# Progress on adjusting biaxial strain in the (111) plane to bring the band gap of SrGeO3 (cubic perovskite) to a target value

At which biaxial strain in the (111) plane does SrGeO3 (cubic perovskite) reach a band gap of 0.71 eV, within 0.03 eV? We settle this with PBEsol+D3(BJ) calculations done in Quantum ESPRESSO 7.5. The available settings are -3.6, -2.4, -1.2 and 0 %, and any answer must come from this list.

Our first calculation was done at 0 %. It gives 0.48 eV.

The first run already used the setting at the end of the range, and its value came out too low. Only settings on one side remain, so the next run used -1.2 %, which gave 0.70 eV.

The value is within the tolerance, and we stopped the search at this point, after two runs in total.